This memo describes a search among 9 crystals of space group Pmm2 for a crystal whose minimum optical phonon frequency is 31 cm⁻¹, within 3 cm⁻¹. Each candidate is calculated in turn with PET-OMat-S in UPET.

The table below lists the bulk modulus of every candidate, taken from earlier calculations.

```
candidate    bulk modulus (GPa)
In3Cu4Sn                     68
NiCuIrRu                    230
TaVN2                       332
In4BiSbP2                    42
Ti2Ni3PdSi2                 166
GaInSbAs                     45
Zn3Ga2Ag3                    71
Mg2Hg2Te3S                   36
CoCu3                       155
```

Since earlier results for crystals of space group Pmm2 mostly pair a higher bulk modulus with a higher minimum optical phonon frequency, the bulk modulus of each candidate serves as a guide to its minimum optical phonon frequency.

1. A first calculation for Mg2Hg2Te3S gives a minimum optical phonon frequency of 19 cm⁻¹.
2. This is too low, so the next candidate has a higher bulk modulus: GaInSbAs, whose bulk modulus is 45 GPa. It gives 49 cm⁻¹.
3. The result is above the target. We therefore move to a crystal with a lower bulk modulus, namely In4BiSbP2 (42 GPa), which gives 32 cm⁻¹.

With this result, the search for a crystal near 31 cm⁻¹ is complete.